At which biaxial strain in the (0001) plane does GaN (wurtzite) reach a volume per atom of 11.177 Å³, to within 0.020 Å³? This is settled by PBEsol calculations run in VASP 6.6.1. Runs can be done at -1, -0.5, 0, +0.5 and +1 % only.

At 0 %, the first calculation returns 11.359 Å³.
With the value too high and the fact that stretching a crystal usually gives it more volume, -1 % is the next setting to run. It yields 11.187 Å³.
This meets the tolerance. Search finished.